Among 11 crystals that contain selenium, which one reaches a minimum direct gap of 5.2 eV, within 0.1 eV? We calculate the minimum direct gap with HSE06@PBE in GPAW, candidate by candidate. Structure relaxation was done separately, with r2SCAN. We already know the mean atomic mass of every candidate. It is listed below:

```
candidate             mean atomic mass (u)
Na2Se (antifluorite)                    42
MgCd2Te2Se (Cm)                         97
Ca3SeS2 (P-6m2)                         44
Mg3Cd3SeS5 (P3m1)                       54
Zn4Te3Se (I-42m)                        90
Zn6Te4SeS (P3)                          84
K5NaSe3 (P-62m)                         51
KPH2SeO3 (Cm)                           25
Lu2Se3 (R-3c)                          117
MgZnSe2 (P3m1)                          62
MgSe (zinc blende)                      52
```

We know something from earlier results. In crystals that contain selenium, the minimum direct gap is mostly smaller when the mean atomic mass is higher. The search uses this.

We start with Mg3Cd3SeS5. The result is 2.1 eV. The last result is too low. So the next candidate has a lower mean atomic mass: KPH2SeO3, at 25 u. It gives 5.2 eV. This is the crystal we were looking for. Its result matches the target, 5.2 eV.